Looking among films with (100) faces that contain silicon for one with the wanted work function

Among 11 films with (100) faces that contain silicon, I looked for one with a work function of 4.816 eV to within 0.030 eV. The calculations were done with PBE in VASP, one candidate at a time.

We already have the mean nearest-neighbour distance of each candidate from earlier calculations. I have listed them here:

| candidate | crystal structure | film | mean nearest-neighbour distance (Å) |
|---|---|---|---|
| WMoSi4(100) | Cmmm | 9.1 Å | 2.5419 |
| CaNi2Si2(100) | I4/mmm | 6.0 Å | 2.4046 |
| TaWSi4(100) | Cmmm | 6.9 Å | 2.5807 |
| Mg2SiSnN4(100) | I-4 | 7.1 Å | 1.8623 |
| TiCo2MoSi2(100) | Pmn2_1 | 7.2 Å | 2.3300 |
| PdPtSi2(100) | Pmn2_1 | 3.6 Å | 2.4334 |
| HfTiSi2Ge2(100) | C2 | 8.8 Å | 2.6018 |
| NbW2Si6(100) | C2/m | 12.0 Å | 2.5795 |
| NiSi(100) | Pnma | 10.4 Å | 2.2833 |
| Pd2SiGe(100) | Pmn2_1 | 7.0 Å | 2.4337 |
| CoNi2Si6(100) | Immm | 3.8 Å | 2.3061 |

Earlier results for films with (100) faces that contain silicon show that those with a larger mean nearest-neighbour distance mostly have a smaller work function, so I used that to guide the choice.

The first candidate was CaNi2Si2(100), with a work function of 3.869 eV. The value is too low, so the next choice was Mg2SiSnN4(100), whose mean nearest-neighbour distance is smaller at 1.8623 Å. It came out at 5.394 eV. The value is too high, so the next choice was NiSi(100), whose mean nearest-neighbour distance is larger at 2.2833 Å. It came out at 4.832 eV. Since that is close enough to 4.816 eV, this crystal is the one the search was meant to find, and the search ends after three runs.